**Finding the pressure that gives Ag (R-3m) a chosen Fermi velocity**

At which pressure does the Fermi velocity of Ag (R-3m) reach 13.021 ×10⁵ m/s, within 0.010 ×10⁵ m/s? Calculations with PBEsol in VASP answer this. The choice is limited to 0, 2, 4 and 8 GPa, since runs are possible only there.

The first result, at 0 GPa, is 12.930 ×10⁵ m/s. Too low at the end of the range: the first run leaves only one side to search. Running 2 GPa next gives 12.975 ×10⁵ m/s. The last two runs, joined by a straight line, point to about 4.0 GPa. At 4 GPa, the nearest available setting, the value is 13.025 ×10⁵ m/s. This is within the tolerance, so the search ends after three runs.